The question is at which biaxial strain in the (001) plane the strain normal to the plane of ZnCd2Te2S (Imm2) reaches 2.2 %, within 0.3 %. We answer it with LDA calculations in GPAW 26.7.0. In this protocol, the allowed settings are fixed to -2, -1, +1 and +2 %. Intermediate settings cannot be run.

Run 1 is made at -2 %. Result: 2.7 %.

Known from physics: a crystal that is stretched in a plane usually gets thinner across it. With the current value too high, the search moves to -1 % and obtains 1.4 %.

Result of the search: no setting found. Neighbouring settings -2 % and -1 % give values on either side of the target of 2.2 %, and both are outside the tolerance. Closest setting: -2 %, at 2.7 %. Linear estimate for the target: about -1.6 %.